Finding the biaxial strain in the (001) plane at which AlNi (CsCl type) has a desired electron mean free path at 300 K

This study addressed the biaxial strain in the (001) plane required for an electron mean free path at 300 K of 17.3 nm in AlNi (CsCl type), within 0.1 nm. The electron mean free path at 300 K was calculated with PBEsol using the unnamed plane-wave code. Only the settings 0, +0.75, +1.5 and +2.25 % were available for the calculations.

At 0 %, the initial run resulted in 18.1 nm.

With the first result too high at an end of the available range, all remaining candidates lay on a single side. +1.5 % was tried next and gave 17.3 nm.

The result was accordingly accepted as matching the target of 17.3 nm, and the search was stopped.